The aim is to find the strain along [100] under uniaxial stress that gives AlMo (Cmmm) a density of states near the Fermi level of 0.605 states/eV per atom, within 0.004 states/eV per atom. This is worked out with a series of calculations using PBEsol in Elk. These calculations start from structures that had already been relaxed with another method, r2SCAN. The possible settings are 0, +1.5, +3 and +4.5 %. Runs at other values are not an option.

At 0 %, the first calculation comes out at 0.573 states/eV per atom.

The opening run sat at one end of the range of settings, and its value was too low. With only one direction left to explore, we move to +3 %, which produces 0.630 states/eV per atom.

On a straight line through the last two points, the target sits at about +1.7 %. The closest setting available is +1.5 %, with a result of 0.604 states/eV per atom.

That is within the tolerance, so the search ends here after three runs.